The task is to find the pressure at which Si6GeC5 (Cm) has a lattice parameter a of 16.726 Å, to within 0.020 Å. Each run uses PET-OMAD-S in UPET. Runs can only be done at 0, 4, 8 and 12 GPa. Nothing in between is available.

The search begins at 0 GPa, with a result of 16.855 Å.

We know that pressure usually shortens the lattice parameters. With the value so far too high, the next setting to try is 4 GPa. It gives 16.739 Å.

This lies within the tolerance, and the search ends.